# Matching a required density within crystals of the CdI2 type

This entry records a search among 10 crystals of the CdI2 type for one with a density of 4.446 g/cm³, within 0.400 g/cm³. Candidates are calculated one after another with HSEsol, using the unnamed code.

The candidates are listed below with their mean atomic mass, which is already known.

| candidate | mean atomic mass (u) |
|---|---|
| V2C | 37.96 |
| Hf2N | 123.66 |
| Zr2C | 64.82 |
| Ta2C | 124.64 |
| Ti2N | 36.58 |
| Hf2C | 123.00 |
| Mo2C | 67.97 |
| BaSi2 | 64.50 |
| Ti2C | 35.91 |
| Zr2N | 65.48 |

In earlier results for crystals of the CdI2 type, those with a higher mean atomic mass have mostly had a higher density. This trend, which holds for crystals of the CdI2 type, is used to guide the choice.

1. First, V2C is calculated: 6.128 g/cm³.
2. Since this lies above the target, the next candidate is Ti2C, with a lower mean atomic mass of 35.91 u. It gives 4.655 g/cm³.

This crystal is therefore the one that was looked for, and no further candidates need checking.